# A target effective hole mass among crystals that contain scandium

We screen 10 crystals that contain scandium for an effective hole mass of 2.06 mₑ, with a tolerance of 0.07 mₑ. Each calculation uses rev-vdW-DF2 in VASP and treats a single candidate. The following table lists the minimum direct gap of every candidate from earlier calculations.

```
candidate,minimum direct gap (eV)
ScB5N6 (Cm),3.08
ScB2N3 (Fmm2),2.06
ScSb3Te2Se4 (Cm),0.79
ScGeBiTe4 (R3m),0.81
Sc4PbTe7 (P-3m1),0.85
ScGeSb3Te7 (P3m1),0.45
Sc2SnTe4 (R-3m),0.70
ScGeBi3Se7 (P3m1),0.58
ScB7N8 (Cmm2),2.28
Sc2GeSb2S7 (P-3m1),0.76
```

Previous results on crystals that contain scandium indicate that the effective hole mass is mostly larger where the minimum direct gap is larger. The search relies on this trend. The first candidate is Sc2GeSb2S7. Its effective hole mass comes out as 0.74 mₑ. This falls short of the target. The next candidate has a larger minimum direct gap. We choose ScB7N8, with 2.28 eV, which yields 2.01 mₑ. The target, 2.06 mₑ, is thus met by this crystal. In total the search took two runs.